Target: a volume per atom of 24.078 Å³ for Zr3HfSe8 (P-3m1), to within 0.040 Å³, by varying the biaxial strain in the (0001) plane. Calculations were done with PET-OMat-S+D3(BJ) in UPET. Calculations can only be run at the following settings: -0.8, 0, +0.8 and +1.6 %.

The first run, at 0 %, gives 24.352 Å³.
Stretching a crystal usually gives it more volume, as is well established. With the value too high, the search moves to -0.8 % and obtains 24.064 Å³.
Close enough to 24.078 Å³, so the search is complete.